Search over strain along [010] under uniaxial stress for a set volume per atom of TiAl2CoNi2 (Amm2)

The question is which strain along [010] under uniaxial stress brings the volume per atom of TiAl2CoNi2 (Amm2) to 12.20 Å³, within 0.01 Å³. Calculations with PBEsol in Quantum ESPRESSO answer it. Runs are possible only at -1.6, -0.8, 0, +0.8 and +1.6 %.

The search starts at 0 %. The result is 12.23 Å³.
The value so far is too high. It is known that stretching a crystal usually gives it more volume. This points to -0.8 %. The run there gave 12.20 Å³.
This is within the tolerance. The search ends.